**Identification of a crystal with a target ionisation energy among single layers**

Among 15 single layers, the one with an ionisation energy of 7.805 eV, within 0.100 eV, was sought. The ionisation energy was calculated for one candidate at a time at the PBEsol level with the unnamed code. Values of the band gap are available from earlier calculations for all candidates and are collected in the following table.

| candidate | band gap (eV) |
|---|---|
| Y2MgH8 | 2.67 |
| ZrTe2I2 | 0.99 |
| BaIF | 4.20 |
| ZrSe3 | 0.22 |
| Pb3Bi2Sb4Te12 | 0.82 |
| MgZnCl4 | 4.61 |
| MnNiCl4 | 0.34 |
| Zr2SeS3 | 0.68 |
| Hf2SeS3 | 0.73 |
| MgCdCl4 | 4.25 |
| PtS2 | 1.78 |
| As2O3 | 4.30 |
| YTe2I2 | 1.02 |
| BiSbTe3 | 0.73 |
| MoSeS | 1.61 |

For single layers, earlier results indicate that the ionisation energy is mostly higher when the band gap is larger. This relation was applied in selecting the candidates.

The calculation for BaIF, chosen as the first candidate, yielded 6.836 eV. This result is too low, so a crystal with a larger band gap was chosen next: MgZnCl4, whose band gap is 4.61 eV. It gave 7.859 eV. Agreement within the tolerance was thereby obtained, and the search among the crystals was ended after two runs.